## Finding the thickness of a film with (100) faces that gives NaLiGa2Te4 (I-4) a chosen ionisation energy

The question here is at which thickness of a film with (100) faces the ionisation energy of NaLiGa2Te4 (I-4) reaches 5.56 eV, within 0.01 eV. I answered it with HSE06@PBE calculations in GPAW. These calculations start from structures that had already been relaxed with PBEsol. The calculations can only be done at 6.8, 10.1, 13.5 and 16.9 Å.

I started at 13.5 Å. This gives 5.79 eV. The result is above the target. With only one run, the direction is not yet known. A second run at 16.9 Å gives 5.81 eV. The result got worse after the last step. So I went the other way, to 6.8 Å. There the result is 5.56 eV. This result is within the tolerance of the target. The search ends here.